Objective: the pressure at which MnHO2 (P2_1/c) has a band gap of 1.50 eV, to within 0.02 eV. Method: PBE+U as implemented in SIESTA 5.4.2. Calculations are available only at the following settings: 0, 4, 8 and 16 GPa.

At 0 GPa, the initial calculation yields 1.60 eV. With the first result, obtained at the end of the range, exceeding the target, the remaining candidates all lie on one side. 8 GPa follows and yields 1.41 eV.

Taking the last two results as linear gives about 4.2 GPa for the target. The nearest available setting is 4 GPa, with 1.49 eV. This lies within the tolerance, and the search ends.